To find the biaxial strain in its plane that gives GeSb2Te2Se2 (single layer) a mean nearest-neighbour distance of 2.8620 Å (within 0.0020 Å), I ran GPAW 26.7.0 with PBEsol at several settings. We can only run it at 0, +1.2, +2.4 and +3.6 %.

I started at 0 %. That gave 2.8391 Å.

The value so far is too low. We know that stretching a crystal usually moves its atoms apart. So I tried +2.4 % next. It gives 2.8607 Å.

This lies within the tolerance of the target. The search took two runs.